Strain along [001] under uniaxial stress needed for a given uniaxial stress of CdAl2O4 (spinel)

The question is at which strain along [001] under uniaxial stress the uniaxial stress of CdAl2O4 (spinel) reaches 1.94 GPa, within 0.20 GPa. Calculations with LDA in CP2K answer it. Runs are available only at -1.6, -0.8, +0.8 and +1.6 %.

Run one is at +0.8 % and gives 0.90 GPa.

The last result was too low. The next setting was chosen on the side indicated by a known effect. That effect is that more stretching needs more tensile stress. With +1.6 %, the value is 1.81 GPa. This is within the tolerance of the target, so the search stops.